The aim here is to find the pressure that gives ZnCdPbO3 (P4mm) a density of 8.0 g/cm³, within 0.1 g/cm³. All runs use rev-vdW-DF2, in VASP. Values can be obtained at 0, 1.5, 3 and 6 GPa, but not in between.

Starting at 0 GPa, the value is 7.3 g/cm³. The result so far is too low. Since pressure raises the density, the next setting is 3 GPa. It gives 8.0 g/cm³. This is within the tolerance. The search ends here.